### Finding a crystal with a set defect formation energy among point defects in crystals that contain nitrogen

I searched 15 point defects in crystals that contain nitrogen for one with a defect formation energy of 9.291 eV, allowing 0.400 eV either way. The defect formation energy of each candidate came from a separate r2SCAN calculation in VASP 6.6.1.

The table below lists the outward shift of the neighbours for each candidate, as known from earlier calculations.

```
candidate  crystal structure                                               defect  mean outward shift of neighbours (Å)
W4MoN5                 P-6m2            N vacancy (site 3 of 3), cell of 39 atoms                                -0.042
AlIn3N4                   Pm                  In-on-Al antisite, cell of 32 atoms                                 0.221
Ga2PN                   P3m1            P vacancy (site 1 of 2), cell of 31 atoms                                -0.109
TiW2CN2                P-6m2                   W-on-Ti antisite, cell of 24 atoms                                -0.012
ScGaN2                  Imma  N vacancy (next to 3 Ga and 3 Sc), cell of 31 atoms                                -0.005
YSc5N6                  C2/m           N vacancy (next to 6 Sc), cell of 35 atoms                                 0.089
HfTaCN                   R3m                    C-on-N antisite, cell of 28 atoms                                -0.042
SrN2                  I4/mmm                         Sr vacancy, cell of 23 atoms                                 0.047
YSc3AlN5                  Cm     Y-on-Sc antisite (site 1 of 3), cell of 30 atoms                                 0.069
TaMoN2              P6_3/mmc                  Ta-on-Mo antisite, cell of 32 atoms                                -0.003
Al2InN3               Cmc2_1           Al vacancy (site 1 of 2), cell of 23 atoms                                 0.242
Ge3N4                   P31c           Ge vacancy (site 1 of 2), cell of 27 atoms                                 0.102
Sc3InN4               I4/mmm                  Sc-on-In antisite, cell of 32 atoms                                -0.051
ZrTiCN                P4/mmm                          N vacancy, cell of 31 atoms                                 0.132
Si3Sn3N8                  C2            N vacancy (site 1 of 4), cell of 27 atoms                                 0.132
```

For point defects in crystals that contain nitrogen, earlier results suggest a trend: the outward shift of the neighbours and the defect formation energy tend to rise together, so those with a larger outward shift of the neighbours mostly have a higher defect formation energy. This guides which one to pick.

1. The first candidate is the P vacancy in Ga2PN, and its defect formation energy comes out at 2.011 eV.
2. This is less than the target, which points toward a larger outward shift of the neighbours. The Ge vacancy in Ge3N4, with 0.102 Å, gives 9.036 eV.

This is close enough to the target of 9.291 eV, so the search ends here, after two runs.